# Finding the biaxial strain in the (0001) plane that gives MgZnO2 (R-3m) a chosen in-plane stress

We vary the biaxial strain in the (0001) plane for MgZnO2 (R-3m). The goal is an in-plane stress of 6.4 GPa, within 0.7 GPa. The calculations use PBE in SIESTA. The runs are limited to -2, -1, +1 and +2 %.

The first run is at −1 %. It gives −3.7 GPa. So far the result is too low. Since more stretching needs more tensile stress, we move to +1 %. The result is 3.4 GPa.

By a straight line through the last two points, the target lies at about +1.8 %. We run at +2 %, the nearest setting. This gives 6.4 GPa. The result agrees with 6.4 GPa within the tolerance. The search ends after three runs.